At which strain along [11-20] under uniaxial stress does the density of Ga2InN3 (P-3m1) reach 7.661 g/cm³, within 0.008 g/cm³? Calculations with PET-OMat-S+D3(BJ) in UPET 0.3.1 answer this. Only the values -2, -1, 0, +1 and +2 % can be sampled in the calculations.

The starting point is 0 %. It gives 7.738 g/cm³.

The value is too high at this point. We moved to +2 %, since stretching a crystal usually lowers its density. The new value is 7.661 g/cm³. This result lies close enough to the target of 7.661 g/cm³. The search stops after two runs.